Using r2SCAN+rVV10 in the unnamed code, we will search for the thickness of a film with (110) faces at which the minimum direct gap of PbTe (rock salt) comes to 1.034 eV, allowing a deviation of 0.020 eV. You cannot pick any value you like here. Runs are possible at 4.5, 9, 13.5 and 18.1 Å, and at no other settings.

As a first run, we take 9 Å. This gives 1.217 eV. Too high so far. One run is not enough to tell the direction, so the next calculation is at 13.5 Å, giving 1.087 eV. The direction was right, yet the step was too small. Going on to 18.1 Å gives 1.023 eV. We are now within the tolerance, which ends the search after three runs.